### Maximum zone-centre phonon frequency without LO shift of Cd5Se2S3 (R3m) and the biaxial strain in the (0001) plane required for a given value

Which biaxial strain in the (0001) plane gives Cd5Se2S3 (R3m) a maximum zone-centre phonon frequency without LO shift of 287.3 cm⁻¹, to a tolerance of 0.5 cm⁻¹? Runs with r2SCAN in the unnamed plane-wave code settle the question. Runs can be performed only at -1, 0, +1 and +2 %.

The initial run is made at 0 % and gives 290.8 cm⁻¹. The value exceeds the target. As one run does not reveal the direction, +2 % is tried next, giving 284.6 cm⁻¹. The straight line through the two most recent results meets the target at about +1.1 %. The nearest possible setting is +1 %, and it gives 287.4 cm⁻¹. With 287.4 cm⁻¹ at +1 %, the result is within tolerance, and the search ends after three runs.

Table of runs, in order of execution:

| strain (%) | max. phonon at Γ, no LO shift (cm⁻¹) |
|---|---|
| 0 | 290.8 |
| 2 | 284.6 |
| 1 | 287.4 |